We look for a crystal with a band gap of 2.00 eV, give or take 0.10 eV, among 9 crystals that contain phosphorus. The band gap is computed for one candidate after another, with HSE06 in the unnamed plane-wave code. For the structures, we relied on a prior relaxation with PBE. We already have the mean atomic mass for all candidates, as listed below.

| candidate | mean atomic mass (u) |
|---|---|
| GaIn3As2P2 (R3m) | 78.25 |
| GaInAsP (Cm) | 72.61 |
| AlGaIn2P4 (P3m1) | 56.28 |
| Al2Sb6PN7 (Cm) | 57.10 |
| BaSnP2O8 (C2/m) | 37.16 |
| AlInP2 (R3m) | 50.94 |
| GaInAsP (P-4m2) | 72.61 |
| Mg2Zn2Si4P3N5 (P1) | 28.42 |
| In4SbAsP2 (R3m) | 89.74 |

Past results for crystals that contain phosphorus point the way: a higher mean atomic mass has mostly come with a smaller band gap, and the choice follows from that.

First up is AlGaIn2P4, with a band gap of 1.47 eV.

Too low a value calls for a lower mean atomic mass. The candidate AlInP2, with 50.94 u, is calculated next and gives 1.88 eV.

Below the target. BaSnP2O8 has a lower mean atomic mass, 37.16 u, and gives 5.48 eV.

The search stops here without a match. Going by the results so far and the rule that guided the search, the crystal we are after should have a mean atomic mass between 37.16 u and 50.94 u, but none of the candidates not yet tried falls in that range. The closest result came from AlInP2, at 1.88 eV. This took three runs in total.